Target: a minimum direct gap of 5.590 eV within 0.200 eV, among 9 crystals that contain boron. Each candidate is calculated in turn with HSE03 in the unnamed plane-wave code. Structures were relaxed beforehand with rVV10.

Known mean atomic mass of each candidate:

\begin{tabular}{lrr}
\hline
candidate & structure & mean atomic mass (u) \\
\hline
AlB5N6 & P-62m & 14 \\
GaB3P2N2 & Pmm2 & 24 \\
AlB5P6 & P-62m & 22 \\
GaB3As2N2 & Pmm2 & 35 \\
BN & Fmm2 & 12 \\
AlB5As6 & P-62m & 44 \\
BN & P6\_3/mmc & 12 \\
AlBN2 & Amm2 & 16 \\
BAs & Fmm2 & 43 \\
\hline
\end{tabular}

In earlier results for crystals that contain boron, mean atomic masses and minimum direct gaps mostly move in opposite directions: a higher mean atomic mass usually means a smaller minimum direct gap. This guides the choice.

AlB5N6 first. Its minimum direct gap comes out as 4.857 eV.

Since the target is undershot, the next candidate is BN (Fmm2), whose mean atomic mass is lower at 12 u, and it returns 5.631 eV.

This crystal is the one looked for, and the search ends here.